### Tuning the density of MgZnTe2 (P3m1) by biaxial strain in the (0001) plane

We search for the biaxial strain in the (0001) plane at which the density of MgZnTe2 (P3m1) reaches 4.53 g/cm³ within 0.01 g/cm³, computing each run with CHGNet 0.3.0 in the chgnet package. Runs are possible only at -2.4, -1.2, 0, +1.2 and +2.4 %, and the search therefore stays within this set.

The first run, at −2.4 %, gives 4.58 g/cm³.
The current value is too high. Since stretching a crystal usually lowers its density, the search moves to 0 %, which gives 4.49 g/cm³.
A linear estimate from the last two runs places the target near −1.1 %. We run at −1.2 %, the closest setting available, and obtain 4.53 g/cm³.
That meets the tolerance, so no further run is needed.